This brief searches 11 films that contain lead for one whose electron affinity is 3.57 eV, to within 0.04 eV. Each candidate is calculated in turn with r2SCAN, using VASP. The structures used here come from an earlier relaxation with PBEsol.

The table lists the band gap of each candidate, taken from earlier calculations.

| candidate | crystal structure | film | band gap (eV) |
|---|---|---|---|
| Hg5Ge3Pb2S5(11-20) | – | 9 Å, Pb at the surface | 0.8 |
| Pb5Se2S3(11-20) | R-3m | 4.2 Å | 2.0 |
| YAuPb(110) | half-Heusler | 4.8 Å | 0.4 |
| BaPbH2Cl2(100) | – | 9 Å, Pb at the surface | 2.6 |
| Pb5TeSe4(110) | C2/m | 8.2 Å | 1.2 |
| CdPbSeS(11-20) | R3m | 8.0 Å | 1.9 |
| PbHCl(11-20) | P6_3/mmc | 7.8 Å | 1.3 |
| PbCl2(110) | fluorite | 12.2 Å | 3.7 |
| Pb4TeSe3(100) | C2/m | 21.4 Å | 0.8 |
| ZnPbS2(010) | Cm | 3.7 Å | 2.9 |
| CsPbBr3(010) | Pnma | 9.1 Å | 3.6 |

The choice here is guided by earlier results for films that contain lead: a larger band gap mostly comes with a smaller electron affinity.

The first candidate is ZnPbS2(010), and its electron affinity comes out as 2.79 eV.

Since the value is too low, we turn to Pb5TeSe4(110), with a smaller band gap of 1.2 eV. The result is 3.58 eV.

That matches the target of 3.57 eV, so this is the crystal that was sought.